## Picking out one of the crystals that contain magnesium by its formation energy

This search asks which of 12 crystals that contain magnesium reaches a formation energy of -1.0599 eV/atom, within 0.0600 eV/atom. We use r2SCAN in VASP and calculate one candidate at a time. Earlier calculations already give the mean nearest-neighbour distance of each candidate, as listed in the following table.

| candidate | structure | mean nearest-neighbour distance (Å) |
|---|---|---|
| Na2MgC2O6 | R-3 | 1.55 |
| MgZn2CdTe2Se2 | Cmm2 | 2.57 |
| YMg2AsC | P4mm | 2.33 |
| Mg3Zn3Te5S | P3m1 | 2.62 |
| BaMg2As2 | P-3m1 | 2.83 |
| MgZn3Se2S2 | R3m | 2.39 |
| MgGeO3 | Cm | 1.83 |
| MgCdSe2 | R-3m | 2.77 |
| Mg2TeSe | P3m1 | 2.63 |
| MgHg2PbTe4 | R3m | 2.87 |
| NaMg4As2P | P4/mmm | 2.73 |
| RbMgF3 | cubic perovskite | 2.19 |

A useful guide here comes from earlier results for crystals that contain magnesium. In these, a larger mean nearest-neighbour distance is mostly found together with a higher formation energy, and we chose candidates accordingly. The calculation for Mg3Zn3Te5S, the first candidate, gives -0.8736 eV/atom. We need to bring the value down, so the next crystal should have a smaller mean nearest-neighbour distance. We pick MgZn2CdTe2Se2 (2.57 Å) and get -0.7981 eV/atom. The result for MgZn2CdTe2Se2 moved away from the target, against the rule of thumb. So the mean nearest-neighbour distance is not all that counts, and we continue the search. Since we are above the target, we look for a smaller mean nearest-neighbour distance. For MgZn3Se2S2 it is 2.39 Å, and the result is -1.0680 eV/atom. So this is the crystal that was sought, and the search ends at this point.